Search among zinc vacancies in crystals that contain selenium for a target defect formation energy

A defect formation energy of 3.150 eV, within 0.060 eV, is looked for among 8 zinc vacancies in crystals that contain selenium. Candidates are calculated singly with MACE-MPA-0+D3(BJ) in MACE 0.3.16. For reference, outward shift of the neighbours is listed below for all candidates, taken from calculations made earlier.

| candidate | crystal structure | defect | mean outward shift of neighbours (Å) |
|---|---|---|---|
| Zn6Te2Se3S | P3m1 | Zn vacancy (site 5 of 6), cell of 35 atoms | 0.02 |
| Zn3CdSe2S2 | P3m1 | Zn vacancy (next to 4 Se), cell of 31 atoms | -0.16 |
| MgZnSe2 | P3m1 | Zn vacancy (site 1 of 3), cell of 35 atoms | -0.10 |
| MgZnSeS | P3m1 | Zn vacancy, cell of 35 atoms | 0.01 |
| Zn2SeS | P-4m2 | Zn vacancy, cell of 31 atoms | -0.15 |
| ZnHgSeS | R3m | Zn vacancy (next to 4 S), cell of 47 atoms | -0.08 |
| Zn3HgTe2Se2 | Pmm2 | Zn vacancy (site 3 of 3), cell of 31 atoms | -0.17 |
| ZnCd3Te2Se2 | Cmm2 | Zn vacancy, cell of 31 atoms | -0.16 |

Earlier results for zinc vacancies in crystals that contain selenium show that those with a larger outward shift of the neighbours mostly have a higher defect formation energy. This was used to guide the choice of candidates.

A first calculation for the Zn vacancy in Zn3CdSe2S2 yields 2.720 eV. Since the value is too low, a larger outward shift of the neighbours is looked for. The Zn vacancy in MgZnSe2 (-0.10 Å) is chosen and gives 3.142 eV. The search is complete at this point. The crystal sought is this one, found after two runs.